At which biaxial strain in the (001) plane does CdSi2SnO6 (C2/c) reach an in-plane stress of −4.158 GPa, within 0.400 GPa? We settle this with SevenNet-l3i5 calculations done in SevenNet. The calculations can be done at -2.4, -1.2, +1.2 and +2.4 % and at no other settings.

A first run at +1.2 % yields 1.655 GPa. Our current value was too high. Physics helps here: more stretching needs more tensile stress. That fixes the side of the next setting, −1.2 %, and the run there gave −1.895 GPa. Drawing a straight line through the last two results puts the target at roughly −2.7 %. The next run was therefore at −2.4 %, the nearest available setting, and gives −4.061 GPa. This result is inside the tolerance, so the search is complete.